Task: find the pressure at which the lattice parameter a of CaSiO3 (cubic perovskite) reaches 3.5657 Å, within 0.0030 Å. Calculations with PBEsol in VASP 6.6.1. Runs are available only at 0, 3, 6 and 9 GPa.

First run at 0 GPa gives 3.5747 Å. 3 GPa was chosen next because pressure usually shortens the lattice parameters and the value so far is too high. It gives 3.5598 Å. Neither 0 GPa nor 3 GPa gives a value within tolerance, although the target of 3.5657 Å lies between the two results and no setting exists between them. 3 GPa is nearer, at 3.5598 Å. Interpolated setting for the target: about 1.8 GPa.